We sought the crystal among 13 crystals of four elements whose effective hole mass is 1.04 mₑ, within 0.05 mₑ. The effective hole mass was calculated for one candidate at a time with PW91 in FLEUR MaX-R8.1. The calculations used structures that had previously been relaxed with PBEsol.

The table below lists the band gap of each candidate, taken from earlier calculations.

| candidate | structure | band gap (eV) |
|---|---|---|
| MgZnPbS3 | P3m1 | 0.71 |
| KPb2PCl2 | P-6m2 | 0.32 |
| RbKSn2O3 | R-3m | 1.12 |
| Y3Sc2InN6 | P2/m | 0.57 |
| Al2InSbP2 | P3m1 | 0.53 |
| BaNa4S2Br2 | P4/mmm | 2.24 |
| ZnPbTeSe | P3m1 | 0.55 |
| HfTiSn2O8 | P-1 | 2.11 |
| LaScAl2O6 | R32 | 3.77 |
| GaInAg2O4 | P2/m | 0.40 |
| TiSnPb2O6 | P4/mmm | 1.86 |
| NaIn2AgS4 | C2/m | 0.94 |
| LuAl2BiO6 | Fm-3m | 2.51 |

The search is guided by a trend seen in earlier results for crystals of four elements. In these, a larger band gap is mostly accompanied by a larger effective hole mass.

We started with Y3Sc2InN6, which gave 0.48 mₑ. The last result fell short of the target. We therefore moved to a larger band gap and calculated TiSnPb2O6 (1.86 eV), obtaining 0.49 mₑ. Since the value was below the target, we chose a crystal with a larger band gap. The choice was LuAl2BiO6, at 2.51 eV, which gave 0.90 mₑ. To raise the result, the next candidate needed a larger band gap. LaScAl2O6, with 3.77 eV, gave 1.01 mₑ. It is therefore the crystal that was looked for. The search required four runs.